### Finding the biaxial strain in the (001) plane that gives K2PtCl6 (Fm-3m) a chosen mean nearest-neighbour distance

Our goal: tune the biaxial strain in the (001) plane until the mean nearest-neighbour distance of K2PtCl6 (Fm-3m) comes to 2.558 Å, to within 0.001 Å. Each run is a PBEsol calculation done in Quantum ESPRESSO. The settings we can run are -2.25, -1.5, -0.75 and 0 %, and those are the only ones available to us.

The first run is at 0 %, and it gives 2.563 Å.
The result is too high. It helps to recall that stretching a crystal usually moves its atoms apart. Following that, we try −0.75 %, which gives 2.557 Å.
Close enough, so no further runs are needed.
Interpolating between the runs, the value of exactly 2.558 Å would sit at about −0.625 %.